Which of the crystals that contain titanium has the wanted bulk modulus?

We search 10 crystals that contain titanium for a bulk modulus of 119 GPa, within 6 GPa, calculating one candidate after another with PET-OMAD-S as implemented in UPET.

The table below summarizes what earlier calculations give for the mean nearest-neighbour distance of each candidate.

```
candidate    structure  mean nearest-neighbour distance (Å)
TiTaMo2        Heusler                                2.740
Ti2NbVSi8         C222                                2.502
TiSi3O8           Cmmm                                1.792
ZrTi2N3           Immm                                2.119
Ti2SiGe           Immm                                2.603
Ti2NbAl12Mo       Pmmm                                2.679
Ti3InN4          Pm-3m                                2.168
TiB               Pnma                                2.069
ZrTiSn2S8         C2/m                                2.483
HfTi3WC5           R3m                                2.172
```

Looking at earlier results for crystals that contain titanium, a larger mean nearest-neighbour distance usually comes with a lower bulk modulus. The search makes use of this.

1. We begin with Ti3InN4, whose bulk modulus comes out as 250 GPa.
2. Too high, so a larger mean nearest-neighbour distance is called for. The next choice is Ti2NbAl12Mo, at 2.679 Å, and it yields 116 GPa.

It therefore matches the target of 119 GPa, and the search is complete.